My goal was a density of 4.55 g/cm³ for Ga3InSbP3 (Pmm2), within 0.01 g/cm³, by adjusting the strain along [100] under uniaxial stress. I did the calculations in tblite 0.8.0 at the GFN1-xTB level. The settings available to me are -2.4, -1.2, 0, +1.2 and +2.4 %, and nothing in between.

The first calculation was at 0 %. It came out at 4.60 g/cm³. The last result was too high, and since stretching a crystal usually lowers its density, +1.2 % was the sensible next setting. That run gave 4.57 g/cm³.

The last two runs, joined by a straight line, point to about +2.0 %. I went with +2.4 %, the closest I could do, which gave 4.55 g/cm³. That falls within the tolerance, so I did not need further runs. It took three runs in all.